At which biaxial strain in the (010) plane does the volume per atom of Ba3Ti2SnO9 (Cmmm) reach 13.50 Å³, within 0.02 Å³? Calculations with rigid-ion Morse in LAMMPS answer this. Runs are possible only at -0.75, 0, +0.75 and +1.5 %.

At 0 %, the first run gives 13.22 Å³. The value so far is too low. We know that stretching a crystal usually gives it more volume. So the next setting is +1.5 %. It gives 13.50 Å³. This is within the tolerance. The search ends.